The question was at which share of As replaced by Sb the density of AlAs (zinc blende) comes to 4.088 g/cm³, within 0.020 g/cm³. We answered it with PET-MAD-S 1.6 calculations in UPET 0.3.1. The accessible settings are restricted to 0, 25, 50, 75 and 100 %.

The starting point was 100 %, which gave 4.177 g/cm³. Starting at the limit of the range, the first run gave too high a value. The remaining settings all lie on one side of it. Of these, 50 % comes next. Its run gives 3.982 g/cm³.

Drawing a straight line through the last two results gives about 77 % for the target. The closest setting available, 75 %, gave 4.092 g/cm³. This meets the tolerance. In total, the search required three runs.